To locate the strain along [100] under uniaxial stress at which Al3Ni2Pt (Fmm2) attains a mean nearest-neighbour distance of 2.4285 Å within 0.0020 Å, we performed r2SCAN calculations in VASP 6.6.1 at several settings. Only the settings -2.4, -1.2, 0, +1.2 and +2.4 % are admissible in the runs, which means that the search proceeds over these values alone.

At 0 %, the starting point of the search, the result is 2.4163 Å. As the current result is too low and stretching a crystal usually moves its atoms apart, the search continues on the side this indicates, with +1.2 %. That run gives 2.4253 Å.

The change moved the value toward the target without reaching it. The next run is therefore made further on, at +2.4 %, and yields 2.4338 Å. No setting reaches the target of 2.4285 Å within the tolerance. The results for the neighbouring settings +1.2 % and +2.4 % lie on either side of it, and +1.2 %, with 2.4253 Å, is the closer one. A straight line through both results crosses the target at approximately +1.7 %.